Target: an ionisation energy of 4.86 eV (within 0.02 eV) among 8 films that contain indium. Candidates are calculated one at a time with PBEsol using the unnamed code.

Known band gap of the candidates, from earlier calculations:

\begin{tabular}{lrrr}
\hline
candidate & crystal structure & film & band gap (eV) \\
\hline
AlInSbAs(11-20) & P3m1 & 13.0 Å & 0.8 \\
Ga4InP5(11-20) & R3m & 3.9 Å & 1.8 \\
La2ScInO6(010) & P2\_1/c & 11.3 Å & 2.8 \\
Ga2In2AsN3(11-20) & R3m & 7.1 Å & 0.4 \\
Li2InSbSe4(100) & I-4m2 & 5.6 Å & 0.6 \\
In20As3P15N2(11-20) & – & 10 Å, N at the surface & 0.8 \\
In4AsP3(11-20) & – & 10 Å, As at the surface & 0.9 \\
In20Sb2As3P15(11-20) & – & 10 Å, Sb at the surface & 0.9 \\
\hline
\end{tabular}

The candidates are films that contain indium. Earlier results for films that contain indium indicate that a larger band gap mostly comes with a higher ionisation energy, and this guides which candidate is tried.

Starting with La2ScInO6(010), the calculated ionisation energy is 5.53 eV. Too high: the search moves to a smaller band gap, choosing AlInSbAs(11-20) (0.8 eV). The result is 4.92 eV. Drawing a straight line through the last two results gives a band gap near 0.6 eV. Li2InSbSe4(100), with 0.6 eV, is the closest left and gives 4.87 eV. This crystal is the one sought, and the search ends after three runs.